For CdAs2 (I4_122) I look for the share of Cd replaced by Hg at which the density comes to 7.0 g/cm³, within 0.1 g/cm³, using r2SCAN calculations in VASP 6.6.1. The runs I have available cover 0, 25, 50, 75 and 100 % and nothing in between.

The first run, at 25 %, gives 6.2 g/cm³.

The value is too low. With only one run I cannot yet tell in which direction to move, so I make a second run at 75 %, which gives 7.0 g/cm³. The result lies within the tolerance of the target, so I am done after two runs.